Following the lattice parameter c of Ge3Sn3TeSe3S2 (Amm2) as the pressure changes, up to the target value

Using PBEsol in VASP, we look for the pressure that brings the lattice parameter c of Ge3Sn3TeSe3S2 (Amm2) to 17.09 Å, within 0.01 Å. We're limited here, because the only settings available for a run are 0, 0.5, 1 and 1.5 GPa.

Our opening run at 0 GPa yields 17.30 Å.

The value so far is too high, and since pressure usually shortens the lattice parameters, the next setting to try is 1 GPa, which gives 17.15 Å.

Drawing a straight line through the last two points puts the target near 1.40 GPa, so we go to 1.5 GPa, the closest available setting, and get 17.09 Å.

This lands close enough to 17.09 Å, so we are done after three runs.